Screening films with (010) faces for a wanted ionisation energy

Among 13 films with (010) faces, we search for one with an ionisation energy of 7.998 eV within 0.100 eV, calculating each candidate separately with HSE06@PBE in GPAW 26.7.0. Before these calculations, the structures were relaxed with a different method, r2SCAN. Earlier calculations provide the band gap of each candidate, as listed below.

| candidate | crystal structure | film | band gap (eV) |
|---|---|---|---|
| Y2Si2O7(010) | P2_1/c | 16.2 Å | 5.90 |
| PbF2(010) | Pnma | 7.7 Å | 5.73 |
| Al3AsPN(010) | Imm2 | 7.4 Å | 1.52 |
| InAgS2(010) | Pna2_1 | 4.1 Å | 3.02 |
| BaCl2(010) | Pnma | 9.4 Å | 6.26 |
| AlB2N3(010) | Cc | 8.0 Å | 3.75 |
| Ga6As5P(010) | Cm | 6.0 Å | 0.92 |
| Ga3InAs2P2(010) | Cm | 10.0 Å | 1.53 |
| KClO3(010) | P2_1/m | 5.6 Å | 6.96 |
| Ga4InP5(010) | Cm | 3.9 Å | 2.57 |
| Ta2O5(010) | Cmmm | 19.5 Å | 2.83 |
| Mg2Zn4Te3S3(010) | Cm | 18.5 Å | 2.17 |
| PbCl2(010) | Pnma | 4.5 Å | 4.27 |

Among films with (010) faces, a larger band gap has mostly come with a higher ionisation energy in earlier results. The search used this to decide which candidate to try.

Ga4InP5(010) is calculated first, with a result of 6.003 eV. The value lies below the target. The next candidate, BaCl2(010), has a larger band gap of 6.26 eV and gives 7.662 eV. The result is below the target, so we choose a crystal with a larger band gap, namely KClO3(010) (6.96 eV). It gives 7.975 eV. This crystal is therefore the one the search was looking for.